## The strain along [100] under uniaxial stress that gives Mg6ZnCdO8 (C2/m) a chosen minimum direct gap

Runs with PBE in GPAW 26.7.0 determine the strain along [100] under uniaxial stress at which Mg6ZnCdO8 (C2/m) has a minimum direct gap of 2.453 eV, within 0.008 eV. Only the settings 0, +0.75, +1.5 and +2.25 % are available for this search.

The initial setting is 0 %, and the result is 2.625 eV.

The first result, from a setting at the end of the range, lies above the target. The remaining settings all lie on one side, and the search picks +0.75 % from them. This run returns 2.580 eV.

By a linear estimate from the last two runs, the target lies at about +2.87 %. At the nearest setting, +2.25 %, the result is 2.457 eV.

The value falls within the tolerance of the target, which ends the search.